Runs with PBE+D3 in GPAW determine at which thickness of a film with (10-10) faces the mean nearest-neighbour distance of AlP (wurtzite) equals 2.346 Å, within 0.002 Å. Only the settings 6.6, 10, 13.3 and 16.6 Å are available for runs.

Starting at 10 Å, the calculation gives 2.329 Å. This is too low, and one run does not show which way to move, so the second run goes to 16.6 Å. It gives 2.346 Å. This lies within the tolerance of the target, so the search ends here.